To find the biaxial strain in the (0001) plane at which GaInS2 (P-3m1) has an in-plane stress of −1.20 GPa (within 0.20 GPa), I ran PBE+D3(BJ) calculations in Quantum ESPRESSO 7.5. The set of possible settings is fixed: -1.5, -0.75, +0.75 and +1.5 %.

The first run is at +1.5 % and gives 1.53 GPa. So far the value is too high. The next setting follows from the fact that more stretching needs more tensile stress, which points to −0.75 %. Its result is −0.84 GPa. Still short of the target, though moving the right way. A run further on at −1.5 % gives −1.73 GPa. The target of −1.20 GPa lies between the results for the neighbouring settings −1.5 % and −0.75 %, but neither is within the tolerance. The closer one is −0.75 %, at −0.84 GPa. A straight line between the two results reaches the target at about −1.05 %.